## Thickness of a film with (010) faces and the density of states near the Fermi level of CoNiB2 (Amm2): locating a target value

Find the thickness of a film with (010) faces for which the density of states near the Fermi level of CoNiB2 (Amm2) equals 0.601 states/eV per atom, within 0.008 states/eV per atom. The calculations use PBE and run in VASP 6.6.1. Only the following settings can be computed: 4.4, 5.8, 7.3 and 8.8 Å.

Start with 4.4 Å. The calculation returns 0.693 states/eV per atom. The first run used a setting at one end of the range, and its value is too high. Only settings on one side remain. The next run uses 5.8 Å. It gives 0.688 states/eV per atom. Right direction, not far enough. Next is 7.3 Å, which gives 0.606 states/eV per atom. That is within the tolerance, and no further run is needed.